Calculations with PBEsol in Quantum ESPRESSO 7.5 locate the pressure at which the density of TiNb3N4 (Pm-3m) comes to 7.98 g/cm³, accepting a deviation of 0.02 g/cm³. We compute this quantity only at 0, 5, 10, 15 and 20 GPa.

The first run, at 0 GPa, gives 7.76 g/cm³. Because pressure raises the density and the present value is too low, we choose 5 GPa as the next setting. It gives 7.88 g/cm³. The straight line through the two most recent points crosses the target at roughly 9.2 GPa. Running at 10 GPa, as close as the settings allow, gives 7.99 g/cm³. This result lies within the tolerance, and the search ends.

We summarize all of these runs below, in the order in which they were made.

```json
[
  {"pressure (GPa)": 0, "density (g/cm³)": 7.76},
  {"pressure (GPa)": 5, "density (g/cm³)": 7.88},
  {"pressure (GPa)": 10, "density (g/cm³)": 7.99}
]
```